Which pressure gives KClO4 (F-43m) a minimum direct gap of 5.59 eV, within 0.01 eV? We find out by calculation with PBEsol in GPAW. Runs are available only at 0, 1.5, 3 and 4.5 GPa.

The first run, at 0 GPa, gives 5.30 eV. The first run used an extreme setting. Its value is too low. Only settings on one side remain. The next run uses 3 GPa. It gives 5.52 eV.

Fitting a straight line to the last two runs gives about 4.0 GPa. So the next run is at 4.5 GPa. It gives 5.59 eV. This meets the target within the tolerance. The search took three runs.